Using rev-vdW-DF2 in Quantum ESPRESSO, we search for the number of layers that gives MoS2 (P6_3/mmc) an electron affinity of 4.456 eV, within a tolerance of 0.010 eV. The crystal structures had been relaxed beforehand, using PBE+D3(BJ). Calculations can be done at 1, 2, 3 and 5 layers and at no other settings.

We start at 3 layers and get 4.543 eV. This lies above the target. To see which way the value moves, we run at 1 layer as well and get 4.351 eV. With the target enclosed by 1 layer and 3 layers, we pick 2 layers from between them and get 4.457 eV. That meets the target, so we stop after three runs.